Goal: among 9 crystals of space group Imm2 that contain sulfur, find one whose formation energy is −0.883 eV/atom within 0.020 eV/atom. Calculations use PBEsol in VASP 6.6.1, one crystal at a time.

The table lists the known mean atomic mass of every candidate.

\begin{tabular}{lr}
\hline
candidate & mean atomic mass (u) \\
\hline
TaSnTe2S2 & 103.16 \\
ZnSn2SeS2 & 74.32 \\
ZnHg2SeS2 & 101.61 \\
Zn3TeSeS & 72.46 \\
BeHg2Te2S & 116.24 \\
PtReTe2S2 & 116.77 \\
Sc2Sb2Te4SeS & 95.49 \\
Au2SnS3 & 101.47 \\
Mg4Cd4TeSe3S4 & 64.98 \\
\hline
\end{tabular}

Earlier results show a trend for crystals of space group Imm2 that contain sulfur. A higher mean atomic mass usually comes with a higher formation energy. We choose candidates with this in mind.

The first candidate is TaSnTe2S2. Its formation energy comes out as −0.451 eV/atom. The value is above the target. We move to a lower mean atomic mass and try Mg4Cd4TeSe3S4 (64.98 u), which gives −0.895 eV/atom. This crystal is the one we were looking for.